The goal is a band gap of 3.4 eV, within 0.2 eV, and the candidates are 12 crystals of space group C2. Calculations with LDA in VASP are done for one candidate at a time. The table below lists the volume per atom of every candidate, taken from earlier calculations.

| candidate | volume per atom (Å³) |
|---|---|
| In2Ag2Se3S | 25.542 |
| Ga2Cu2Se3S | 20.076 |
| AlGaP2O8 | 13.677 |
| LaScNb2O8 | 11.857 |
| GeO2 | 19.517 |
| TiSi3O8 | 16.782 |
| Cu2SeO | 14.246 |
| Mg5CdTe6 | 25.854 |
| Al2Ag2TeSe3 | 24.764 |
| Cs2GaFeS4 | 27.347 |
| In3As2P | 26.579 |
| MgV2CdO7 | 12.540 |

Earlier results for crystals of space group C2 show that those with a larger volume per atom mostly have a smaller band gap. This guides the choice of candidates.

The search begins with Al2Ag2TeSe3. Its band gap is 1.0 eV. That is too low. A candidate with a smaller volume per atom is needed, so TiSi3O8 (16.782 Å³) comes next and gives 4.5 eV. From the last two results, a straight line reaches the target at a volume per atom of roughly 19.291 Å³. The remaining candidate closest to this is GeO2, at 19.517 Å³, and it gives 3.4 eV. This crystal meets the requirement, and the search ends here.